### Looking through crystals that contain platinum for a target product of resistivity and mean free path

The goal here is to find, among 11 crystals that contain platinum, a crystal with a product of resistivity and mean free path of 7.35 ×10⁻¹⁶ Ω m², within 0.20 ×10⁻¹⁶ Ω m². Each candidate is calculated separately with PBE in VASP.

The table below collects the volume per atom of the candidates, taken from earlier calculations.

```
candidate   structure  volume per atom (Å³)
MnCoNiPt         P4mm                  12.6
ZnPt           P4/mmm                  14.6
NiCu2Pt          P3m1                  12.9
Co2Cu2Pt          R3m                  12.6
Cu3Pt           Fm-3m                  13.0
CoCuPt2          Pmmm                  13.7
Zn2Ni3Pt         C2/m                  12.6
Fe2NiPt          Cmmm                  12.8
CoNi2Pt          P4mm                  12.3
PdPtTe4          C2/m                  25.5
Al2Ni2CuPt       P4mm                  12.7
```

Earlier results for crystals that contain platinum show that those with a larger volume per atom mostly have a larger product of resistivity and mean free path. We use this to guide the choice of the next candidate. The search starts with ZnPt, which gives 10.78 ×10⁻¹⁶ Ω m². Since the result is above the target, we look for a smaller volume per atom. CoNi2Pt, at 12.3 Å³, gives 5.93 ×10⁻¹⁶ Ω m². From a linear estimate, a volume per atom of about 13.0 Å³ should hit the target. Of the remaining crystals, Cu3Pt is closest at 13.0 Å³, and its result is 9.33 ×10⁻¹⁶ Ω m². The value lies above the target. We therefore choose a crystal with a smaller volume per atom, namely MnCoNiPt (12.6 Å³), which gives 7.12 ×10⁻¹⁶ Ω m². The value falls short of the target, so we go to a larger volume per atom. For NiCu2Pt (volume per atom 12.9 Å³), the result is 7.44 ×10⁻¹⁶ Ω m². This result meets the tolerance, so this crystal is the one we wanted.